Search among crystals of two elements for a crystal with a set effective electron mass

It is to be found which of 9 crystals of two elements reaches an effective electron mass of 0.11 mₑ to within 0.02 mₑ. For this, LDA calculations in FLEUR are run on one candidate at a time. Relaxation of the crystal structures was carried out earlier with PBEsol. Earlier calculations provide the band gap of every candidate, as shown below.

```
candidate            band gap (eV)
Na3Sb (Fm-3m)                  0.4
ZrO2 (fluorite)                3.3
CsCl (rock salt)               4.6
BP (zinc blende)               1.2
PbTe (zinc blende)             0.4
Sn3N4 (I-43d)                  0.3
Na3P (P6_3/mmc)                0.4
SiO2 (I4_1/amd)                6.0
Rb2O (antifluorite)            1.4
```

In choosing candidates, use is made of earlier results for crystals of two elements, in which a larger effective electron mass was mostly found where the band gap was larger. A first calculation was made for BP, giving 0.31 mₑ. That is too high, so the next candidate should have a smaller band gap: Sn3N4, with a band gap of 0.3 eV. It gives 0.10 mₑ. With this result, the crystal sought is identified, and the search is stopped.